The aim is to find the biaxial strain in the (001) plane that gives BAs (zinc blende) a density of 5.11 g/cm³, within 0.02 g/cm³. This is worked out with a series of calculations using SCAN in VASP 6.6.1. Only -1.5, 0, +1.5 and +3 % are available as settings for the runs.

A first calculation at 0 % yields 5.22 g/cm³. Physics gives a clear hint here, since stretching a crystal usually lowers its density. As the value so far is too high, the next step is +3 %, which yields 4.99 g/cm³. The last two runs, joined by a straight line, reach the target at roughly +1.4 %. So the next run is at +1.5 %, the nearest setting available, giving 5.10 g/cm³. That is within the tolerance, so the search ends here after three runs.